The aim is to find the strain along [11-20] under uniaxial stress at which Cd3HgS4 (P3m1) has a volume per atom of 24.93 Å³, to within 0.03 Å³. Calculations use Stillinger-Weber in LAMMPS. We can run the calculation at -2, -1, 0, +1 and +2 %, but not at any other setting.

The first run, at +1 %, gives 25.04 Å³. Setting -1 % is tried next and gives 24.78 Å³. The choice follows from the last result being too high, since stretching a crystal usually gives it more volume.

A straight line through the last two runs reaches the target at about +0.2 %. The nearest available setting is 0 %, which gives 24.91 Å³. This is within the tolerance, so the search stops here.